Choosing the biaxial strain in the (001) plane that gives AlGa3AsP3 (Cm) a wanted volume per atom

This search concerns AlGa3AsP3 (Cm) and its volume per atom. The target is 21.1 Å³, with a tolerance of 0.1 Å³. The setting to vary is the biaxial strain in the (001) plane, and the runs use LDA in CP2K 2026.2. Runs can be carried out at -1.5, 0, +1.5 and +3 % and at no other settings.

The first setting tried is 0 %. The calculation gives 20.4 Å³. At this point the value is too low. The relevant fact is that stretching a crystal usually gives it more volume. This points to +3 % as the next setting. The run gives 21.1 Å³. This value is close enough to 21.1 Å³. The search ends after two runs.